The task is to find, among 14 crystals that contain boron, a crystal with a band gap of 1.11 eV give or take 0.20 eV. We work through the candidates one by one, using WC in SIESTA. For the geometry, we relied on structures that had already been relaxed with r2SCAN.

The table below lists the mean atomic mass of each candidate, which is already known.

```
candidate	structure	mean atomic mass (u)
V5SiB2	I4/mcm	38.05
InB5Sb4N2	P3m1	56.99
Ga2BP3	I-4m2	40.53
Sc2BN3	P3m1	23.79
Sc5BN6	P3m1	26.64
AlB3As2P2	R3m	33.90
BaAlBO3F2	P-62c	32.64
B3SbAs2	Imm2	50.67
InBP2	P-4m2	46.89
B3As2P	Imm2	35.54
In2B2AsP3	R3m	52.39
Al2InB3As6	Cm	54.23
OsB2	Pmmn	70.62
Al2BN3	P3m1	17.80
```

Earlier results for crystals that contain boron show that those with a higher mean atomic mass mostly have a smaller band gap. We use this to guide the choice among the candidates.

The first candidate is InBP2, and its band gap comes out at 0.00 eV. The value lies below the target, so we turn to V5SiB2, whose mean atomic mass of 38.05 u is lower. It comes out at 0.00 eV. Too low. The next candidate should have a lower mean atomic mass, so we pick Sc5BN6, with 26.64 u, and get 1.54 eV. Joining the last two results with a straight line points to a mean atomic mass of about 29.83 u. Among the remaining crystals, BaAlBO3F2 is closest with 32.64 u. It yields 6.36 eV. BaAlBO3F2 did not behave as the rule of thumb suggested: its result moved away from the target. So the mean atomic mass is not the whole story, and we keep searching. We are too high, which points to a crystal with a higher mean atomic mass. With 35.54 u, B3As2P fits, and it gives 1.15 eV. This crystal matches the target of 1.11 eV, so the search ends after five runs.